Which of 13 crystals that contain indium has a longitudinal speed of sound of 5.3 km/s, within 0.1 km/s? To find out, the longitudinal speed of sound is calculated with PET-OMat-S in UPET 0.3.1 for one candidate at a time.

The following table gives the mean atomic mass, known already, for all candidates.

| candidate | structure | mean atomic mass (u) |
|---|---|---|
| Cr4GaIn | P4/nmm | 65.4 |
| In2BSb3 | Imm2 | 101.0 |
| InPt5Pb | P4/mmm | 185.3 |
| AlGa5In2As8 | Cm | 75.3 |
| InBP2 | P-4m2 | 46.9 |
| In4NiAg | P4/mmm | 104.3 |
| Ga4InSb4P | R3m | 91.2 |
| InPt | CsCl type | 154.9 |
| ScAlGa2In2N6 | Cm | 43.8 |
| In3Au12Sb | Fmm2 | 176.9 |
| In3Sb2P | P3m1 | 103.2 |
| Al5InP6 | Cm | 36.3 |
| Ga2In2SbP3 | Amm2 | 73.0 |

Earlier results for crystals that contain indium show that those with a higher mean atomic mass mostly have a lower longitudinal speed of sound. This trend guides the choice of candidates.

The first candidate is InPt, whose longitudinal speed of sound comes out at 3.4 km/s.

Below the target as it is, this result calls for a crystal with a lower mean atomic mass. The choice falls on Ga4InSb4P, with 91.2 u, which gives 3.9 km/s.

Since the value falls short of the target, the search moves to Al5InP6, whose mean atomic mass of 36.3 u is lower. Its result is 7.0 km/s.

The linear estimate from the last two results is a mean atomic mass of about 66.4 u. Closest to this among those left is Cr4GaIn at 65.4 u, giving 5.3 km/s.

The crystal sought is therefore this one, found within the tolerance of the target after four runs.